## Finding the share of Mg replaced by Cd that gives Mg2ZnO3 (C2/m) a wanted lattice parameter c

We want to find the share of Mg replaced by Cd at which the lattice parameter c of Mg2ZnO3 (C2/m) reaches 6.473 Å, within 0.020 Å. To answer this, we run calculations with PBEsol in VASP 6.6.1. Our runs are limited to the settings 0, 25, 50, 75 and 100 %.

We start at 0 % and obtain 5.983 Å. I start at one end of the range, and the result falls short. This leaves settings on one side only. With 25 %, the value becomes 6.113 Å. A straight line through the last two runs reaches the target at about 94 %. The nearest available setting is 100 %, which gives 6.478 Å. This meets the target of 6.473 Å within the tolerance, and the search finishes after three runs.